For Li2TaNbO6 (I4mm), the biaxial strain in the (001) plane is varied until the band gap reaches 2.07 eV within 0.01 eV. Each run is a PBEsol calculation in Quantum ESPRESSO 7.5. No values are stored for settings other than -0.75, 0, +0.75 and +1.5 %.

The search opens with a run at 0 %, which gives 1.98 eV.

At this point the value is too low. To find out which way to go, a run at +1.5 % is added, and it gives 1.83 eV.

Following a straight line through the last two points, the target should be reached near −0.90 %. At −0.75 %, the closest available setting, the result is 2.07 eV.

With the target of 2.07 eV met within the tolerance, the search ends.